To find a crystal among 11 films with (10-10) faces with an ionisation energy of 5.866 eV, within 0.080 eV, the candidates were calculated one by one with PBE, using GPAW. The band gap of each candidate was already known from earlier calculations and is listed below.

| candidate | crystal structure | film | band gap (eV) |
|---|---|---|---|
| CsTlI2(10-10) | P-3m1 | 9.0 Å | 3.0 |
| LiZnSb(10-10) | P6_3mc | 15.5 Å | 0.3 |
| BP(10-10) | wurtzite | 8.3 Å | 0.7 |
| MgZn5O6(10-10) | P31m | 14.8 Å | 1.4 |
| GaN(10-10) | wurtzite | 11.2 Å | 1.5 |
| InP(10-10) | wurtzite | 14.6 Å | 0.9 |
| AlP(10-10) | wurtzite | 6.7 Å | 1.9 |
| AlInS3(10-10) | R-3 | 5.5 Å | 1.7 |
| ZnO(10-10) | wurtzite | 8.5 Å | 1.0 |
| NaS(10-10) | P-62m | 11.1 Å | 0.3 |
| Na3ICl2(10-10) | P-3m1 | 11.0 Å | 3.1 |

Earlier results for films with (10-10) faces showed that those with a larger band gap mostly had a higher ionisation energy, and this guided the choice of candidates.

The first candidate was AlInS3(10-10), whose ionisation energy came out as 6.376 eV. The value exceeded the target, and ZnO(10-10), whose band gap of 1.0 eV was smaller, was calculated next. It gave 5.812 eV. This crystal met the target within the tolerance, which concluded the search after two runs.